Which biaxial strain in the (001) plane gives Si3Ge3N8 (Pm) a band gap of 3.207 eV within 0.020 eV? Runs with revPBE in SIESTA 5.4.2 answer this. Crystal structures relaxed with PBEsol before these calculations. Only the settings 0, +0.75, +1.5 and +2.25 % are available for runs.

First run at 0 % gives 3.479 eV. With the value from the extreme setting too high, the search moves inward to +0.75 %, which gives 3.349 eV.

A straight line through the last two runs reaches the target at about +1.57 %. The nearest available setting, +1.5 %, gives 3.203 eV. The search is complete after three runs, as this result lies within tolerance.